For AlN (wurtzite), we want the pressure at which its mean nearest-neighbour distance equals 1.858 Å within 0.002 Å. Runs with CHGNet 0.3.0+D3(BJ) in the chgnet package settle this. The settings available for the runs were 0, 2.5, 5 and 10 GPa, and no others.

Starting with 0 GPa, we get 1.890 Å. The value so far is too high. Since pressure usually brings the atoms closer together, the next setting should lie on the side that corrects this, so we try 2.5 GPa, which gives 1.882 Å. The straight line through the last two points meets the target at roughly 10.0 GPa. At 10 GPa, the closest available setting, the result is 1.857 Å. Since the result now agrees with the target within the tolerance, no further runs are needed.